The electron affinity of single layers that contain tellurium: locating a target value

We have 10 single layers that contain tellurium. We look for one with an electron affinity of 4.90 eV, within 0.04 eV. Each candidate is calculated separately with rev-vdW-DF2, using Quantum ESPRESSO.

Earlier calculations give the band gap of each candidate. They are listed below.

| candidate | band gap (eV) |
|---|---|
| InSiTe3 | 0.8 |
| FeTe2C2N2 | 1.0 |
| HgPbTe2 | 0.5 |
| W2Te3S | 1.1 |
| Bi2Sb2Te5S | 0.7 |
| PbBi2Te4 | 1.0 |
| Ga5InTe6 | 1.3 |
| GeSnSb4Te8 | 0.6 |
| WMoTe2Se2 | 1.3 |
| ScSiTe3 | 0.6 |

Earlier results for single layers that contain tellurium show that those with a larger band gap mostly have a smaller electron affinity. We use this to choose the next candidate.

The search begins with FeTe2C2N2, which gives 3.66 eV. We are too low. A crystal with a smaller band gap should help. HgPbTe2 has 0.5 eV and gives 4.93 eV. The calculation for HgPbTe2 gives 4.93 eV, within the tolerance. The answer is HgPbTe2, found after two runs.